One at a time, 15 crystals of space group C2 that contain oxygen are calculated with MACE-MPA-0 in MACE until one shows a Young's modulus of 79.02 GPa, within 6.00 GPa.

For each candidate, earlier calculations give the formation energy shown in the table.

| candidate | formation energy (eV/atom) |
|---|---|
| Ti2GeO6 | -2.72 |
| KInP2O7 | -2.29 |
| YInGe2O7 | -2.28 |
| CdSi2SnO7 | -2.34 |
| Y3Ta2Al3O14 | -3.25 |
| CdSi2GeO7 | -2.28 |
| ScAlSi2O7 | -3.16 |
| CdSi2PbO7 | -2.10 |
| Tl3Cu5O4 | -0.55 |
| Mg3ZnHg2O6 | -1.73 |
| LuYTa2O8 | -3.44 |
| Y2TaNbO8 | -3.35 |
| Zn2HgO3 | -1.12 |
| Li4ZrHfO6 | -2.89 |
| La2TaNbO8 | -3.36 |

The choice is guided by earlier results for crystals of space group C2 that contain oxygen: in these, a higher formation energy mostly comes with a lower Young's modulus.

Calculated first, La2TaNbO8 gives 117.64 GPa. Since the result is too high, the next candidate has a higher formation energy. This is Li4ZrHfO6, at -2.89 eV/atom, and it gives 161.99 GPa. Contrary to the rule of thumb, Li4ZrHfO6 moved the result away from the target. The formation energy therefore does not decide everything, and the search continues. Next, because the value is too high, comes Mg3ZnHg2O6, whose formation energy of -1.73 eV/atom is higher. Its result is 83.02 GPa. The crystal thus meets the target within the tolerance, and the search ended.